At which pressure does the density of Pt2SiGe (Pm) come to 13.27 g/cm³, within 0.02 g/cm³? The search answers this with PBEsol calculations in the unnamed plane-wave code. Calculations are available only at 0, 2, 4 and 6 GPa.

The first run is at 0 GPa. It gives 13.11 g/cm³. A result that is too low calls for a change of setting. The change is chosen because pressure raises the density. 4 GPa is taken next. It yields 13.39 g/cm³.

The last two runs define a straight line. It meets the target at about 2.3 GPa. The next run is at 2 GPa, the nearest available setting, and gives 13.26 g/cm³. The tolerance is met. The search took three runs in total.